Finding the pressure that gives a target lattice parameter a for Cd3SbAs (Cmme)

For Cd3SbAs (Cmme), I searched for the pressure that gives a lattice parameter a of 7.4732 Å within 0.0500 Å, using PBEsol in VASP. Only 0, 1.5, 3 and 4.5 GPa can be run, and nothing in between.

At 0 GPa the result is 8.4837 Å.
The last value is too high, and pressure usually shortens the lattice parameters. The next setting is therefore 3 GPa, with a result of 7.6579 Å.
Right direction, too short. Going further, to 4.5 GPa, gives 7.4974 Å.
That is close enough to 7.4732 Å to be within the tolerance, so no further runs are needed.